### The ionisation energy of films that contain oxygen and the search for a target value

In this section I try to find which of 12 films that contain oxygen has an ionisation energy of 5.81 eV to within 0.20 eV, calculating the ionisation energy of one candidate after another with PBE+D3(BJ) in Quantum ESPRESSO. Before these calculations, the structures of the crystals had been relaxed with a different method, PBE. The table below gives the band gap for each candidate, taken from earlier calculations.

```
candidate	crystal structure	film	band gap (eV)
Ge6Sb2N4O3(110)	–	9 Å, Sb at the surface	0.43
Si2SO3(100)	–	8 Å, S at the surface	0.72
SiGeO4(100)	P-42_1m	4.4 Å	3.71
CsKO(11-20)	–	8 Å, K at the surface	0.44
SiO2(100)	–	8 Å, O at the surface	4.60
Ge2Sn3O10(001)	–	8 Å, Ge at the surface	0.51
CsRbO(11-20)	–	8 Å, Rb at the surface	0.37
Cs2O(11-20)	–	8 Å, Cs at the surface	0.59
LaLuO3(11-20)	P3m1	7.5 Å	2.82
Mg2SO(110)	P4/mmm	19.4 Å	3.06
Bi2SeO2(101)	I4/mmm	7.5 Å	1.73
Sr2CuO3(010)	Immm	8.0 Å	0.62
```

Earlier results for films that contain oxygen show that those with a larger band gap mostly also have a higher ionisation energy, and this trend was used to guide the choice of candidates.

I started with Ge2Sn3O10(001), and its ionisation energy comes out as 7.37 eV. Since the result is too high, I chose a crystal with a smaller band gap next, namely CsRbO(11-20) (0.37 eV), and it gives 1.83 eV. As this is too low, a crystal with a larger band gap was needed, so CsKO(11-20) (band gap of 0.44 eV) came next and gave 1.87 eV. This brings the search to an end without a result. The computed values and the rule behind the search point to a band gap from 0.44 eV to 0.51 eV for the crystal we want, and the list of untried candidates contains nothing in that window. The closest we came was Ge2Sn3O10(001), at 7.37 eV.